At what pressure does the volume per atom of ZrO2 (P4_2/nmc) come to 10.659 Å³, within 0.030 Å³? To find out, we ran LDA calculations in SIESTA 5.4.2 at several settings. The calculations can only be carried out at 0, 1.5, 3 and 6 GPa, so the answer has to come from among these settings.

Starting from 1.5 GPa, the result is 10.795 Å³. Our current value is too high. Physics points the way here: pressure lowers the volume per atom. Following that, we moved to 6 GPa and obtained 10.584 Å³. A straight line through the last two runs reaches the target at about 4.4 GPa. The nearest available setting is 3 GPa, and it gives 10.722 Å³. Between the neighbouring settings 3 GPa and 6 GPa the result passes the target of 10.659 Å³, yet neither of them lands within the tolerance. The closest we can get is 3 GPa, which gives 10.722 Å³. A linear estimate between the two places the target at about 4.4 GPa.